### Dependence of the band gap of Sr2ZrTiO6 (P4/mmm) on the pressure

The aim is to find the pressure at which the band gap of Sr2ZrTiO6 (P4/mmm) reaches 1.90 eV, within 0.01 eV. Calculations with PBEsol in the unnamed plane-wave code are used to answer this. Calculations are available only at the settings 0, 2, 4 and 6 GPa.

The search begins at 0 GPa, where the result is 1.84 eV. The result of the first run, made at an end of the range, is too low. Only settings on one side are left, and 4 GPa comes next, giving 1.90 eV. Since this value is within the tolerance of the target value, no further runs are needed.